# Determination of the biaxial strain in the (001) plane at which GeSnO3 (C2/m) attains a target band gap

The aim is to find the biaxial strain in the (001) plane at which the band gap of GeSnO3 (C2/m) equals 1.872 eV to within 0.008 eV. Calculations were performed with PBE0@PBE in GPAW. Structural relaxation was carried out beforehand with r2SCAN+D3(BJ). Within this data set, the setting takes the values -0.75, 0, +0.75 and +1.5 % only.

The initial calculation at 0 % yields 1.903 eV. As the value is above the target and its dependence on the setting is not yet known, a further run was made at +0.75 %, yielding 1.956 eV. The last two results, connected by a straight line, meet the target at about -0.44 %. At -0.75 %, the closest available setting, the result is 1.867 eV. This value lies within the tolerance of the target, and the search stops here.

Table of all runs, in order of execution:

```
strain (%),band gap (eV)
0,1.903
0.75,1.956
-0.75,1.867
```